## Determination of the pressure giving a set bulk modulus for HgS (zinc blende)

The pressure is sought at which the bulk modulus of HgS (zinc blende) comes to 74.8 GPa, within 0.7 GPa. The bulk modulus is calculated with PBEsol in VASP. Only the settings 0, 1, 2 and 3 GPa are available for calculation.

The first run is at 0 GPa and gives 60.2 GPa.

The starting setting was at one end of the range, and it fell short. Hence only settings on the opposite side are left, and 2 GPa is tried next, giving 69.9 GPa.

The linear estimate is about 3.0 GPa, and the nearest setting available is 3 GPa. It gives 74.5 GPa.

The result lies within the tolerance around the target 74.8 GPa. The search stops after three runs.